The minimum direct gap of Ag4TeO5 (P-1) depends on the biaxial strain in the (010) plane. We look for the biaxial strain in the (010) plane at which it equals 0.87 eV, within 0.01 eV. All runs use mBJ in VASP. All crystal structures had been optimized with PBEsol before the calculations. Runs are possible only at the settings -1, 0, +1 and +2 %.

The first run is at 0 %. It gives 0.81 eV.
The result is below the target. To learn which way the value moves, we run at +2 %. This gives 0.87 eV.
That is close enough to 0.87 eV. No further run is needed.